Using PBE in SIESTA, we searched among 8 crystals of space group R-3m for one whose maximum atomic spin moment is 1.4 μB, allowing a deviation of 0.1 μB, and calculated the candidates one by one. The table below lists the volume per atom of the candidates, taken from calculations carried out earlier.

| candidate | volume per atom (Å³) |
|---|---|
| MnCdTe2 | 26.255 |
| MnCdSe2 | 21.751 |
| MnCdS2 | 18.986 |
| NaCrS2 | 18.160 |
| NiO | 9.221 |
| NaRuO2 | 11.160 |
| Fe3Bi3S8 | 23.277 |
| CoMo3 | 14.748 |

Among crystals of space group R-3m, a larger volume per atom has generally gone together with a larger maximum atomic spin moment in earlier results, so the search was steered accordingly.

We began with NaCrS2 and obtained a maximum atomic spin moment of 2.9 μB.

The result was too high. We therefore chose a candidate with a smaller volume per atom, NaRuO2 with 11.160 Å³, and obtained 0.8 μB.

The last two results, joined by a straight line, suggest a volume per atom of about 13.160 Å³. The nearest remaining candidate is CoMo3 (14.748 Å³), for which we found 1.4 μB.

The search therefore stopped with this crystal as the one being looked for.